Using UPET 0.3.1 with PET-OMAD-S, a series of runs is made to locate the biaxial strain in the (0001) plane at which the in-plane stress of SiC (R3m) matches −7.7 GPa to within 2.0 GPa. It should be borne in mind that the workflow permits runs at -3, -1.5, +1.5 and +3 % alone.

Run one is made at +1.5 % and gives 8.0 GPa.

The value so far is too high. Since more stretching needs more tensile stress, the next setting lies on the side this indicates, and −1.5 % gives −9.0 GPa.

The result is within tolerance, which concludes the search.

An interpolation between runs places the exact value of −7.7 GPa at around −1.27 %.